For KCuH3 (I4/mcm), we search for the strain along [110] under uniaxial stress that gives a transverse strain of -0.73 % within 0.08 %, using PET-OMat-S+D3(BJ) in UPET. Runs exist only at the following settings: -2.4, -1.2, +1.2 and +2.4 %.

Starting at -1.2 %, the calculation gives 0.43 %. The value so far is too high. Since a crystal that is stretched in one direction usually shrinks across it, the search moves to +1.2 %, which gives -0.38 %. Drawing a straight line through the last two results, we expect the target at about +2.2 %. The run at +2.4 %, the nearest option, yields -0.78 %. This value falls within the tolerance of the target, so the search ends here after three runs.